Which of these 11 crystals that contain selenium has a maximum zone-centre phonon frequency without LO shift of 159 cm⁻¹, within 20 cm⁻¹? I calculated the maximum zone-centre phonon frequency without LO shift with PET-OMat-S in UPET, one candidate at a time. The table below gives the mean nearest-neighbour distance of each candidate, taken from earlier calculations.

```
candidate           mean nearest-neighbour distance (Å)
MgHgTeSe (P4/mmm)                                  2.93
CsNaNbSe2 (P3m1)                                   2.89
Sn2PbTe2Se (P3m1)                                  3.09
Cd5Hg3SeS7 (R3m)                                   2.59
Hf4TeSe2S5 (Cm)                                    2.60
Hg2SnTe2Se (P-3m1)                                 3.03
WSeO6 (P2_1)                                       1.75
Mg2AlCuSe4 (I-42m)                                 2.47
Zn2TeSe (R3m)                                      2.54
TaAlSe2O2 (Cmmm)                                   2.20
Cd2Hg2Te3Se (Pmmm)                                 2.99
```

In earlier results for crystals that contain selenium, the maximum zone-centre phonon frequency without LO shift is mostly lower when the mean nearest-neighbour distance is larger. This trend guides the choice.

1. First candidate: Hg2SnTe2Se, with 121 cm⁻¹.
2. To bring the value up I chose Cd2Hg2Te3Se, with a smaller mean nearest-neighbour distance (2.99 Å). It gives 121 cm⁻¹.
3. Below the target, so I went to a smaller mean nearest-neighbour distance. MgHgTeSe (2.93 Å) gives 171 cm⁻¹.

That matches the target of 159 cm⁻¹ within the tolerance, so this crystal is the one, found after three runs.